The question is at which biaxial strain in the (001) plane the volume per atom of Sc2InN3 (Immm) reaches 11.88 Å³, within 0.04 Å³. We answer it with PBEsol calculations in VASP. Keep in mind that the calculations are available at -2.4, -1.2, 0, +1.2 and +2.4 % and at no other settings.

Starting at 0 %, we obtain 11.67 Å³. At this point the result is too low. It is known that stretching a crystal usually gives it more volume. Following that, the next run uses +1.2 %, and the value there is 11.87 Å³. This falls inside the tolerance, so no further runs are needed. In total the search took two runs.